## Determination of the strain along [001] under uniaxial stress at which AlCo (CsCl type) attains a target c-axis product of resistivity and mean free path

The strain along [001] under uniaxial stress at which the c-axis product of resistivity and mean free path of AlCo (CsCl type) reaches 18.1 ×10⁻¹⁶ Ω m², within 0.3 ×10⁻¹⁶ Ω m², was sought by calculations at the r2SCAN level with the unnamed plane-wave code. No runs can be carried out except at -2, -1, +1 and +2 %.

The first run, at −1 %, gave 20.7 ×10⁻¹⁶ Ω m². With the value above the target and only one run available, a second point was required. At +1 %, 17.9 ×10⁻¹⁶ Ω m² was obtained. The tolerance is met, and the search is concluded with two runs in total.